**Matching a wanted elastic constant C44 across crystals with the half-Heusler structure**

Among 15 crystals with the half-Heusler structure, the aim is to find a crystal with an elastic constant C44 of 48 GPa, within 3 GPa. Each candidate is calculated in turn, using r2SCAN in the unnamed code. For each candidate, the formation energy is known from previous calculations. The values are as follows.

```
candidate	formation energy (eV/atom)
CuAgSn	0.088
ScAuSn	-0.866
NiRuSi	0.044
YNiBi	-0.767
AlGaAu	-0.353
VCoSi	-0.543
CuAgPt	0.222
HfPtSi	-1.110
DyPtBi	-0.977
VRuSi	-0.305
ZrPtSi	-1.147
VFeBi	0.341
TiPtGe	-0.980
AlCuRh	-0.124
ZnGaAu	-0.212
```

Among crystals with the half-Heusler structure, earlier results show that those with a higher formation energy mostly have a lower elastic constant C44. This guides the choice of the next candidate.

The first candidate is CuAgPt, whose elastic constant C44 comes out as 26 GPa. This is too low, so the next candidate should have a lower formation energy. The choice is AlCuRh, whose formation energy is −0.124 eV/atom, and it gives 4 GPa. Contrary to the rule of thumb, AlCuRh lands further from the target, so the formation energy cannot be the only factor. The search goes on. Since the result lies below the target, a crystal with a lower formation energy is taken next: YNiBi, at −0.767 eV/atom, which gives 46 GPa. This crystal is therefore the one the search was looking for, and the search ends after three runs.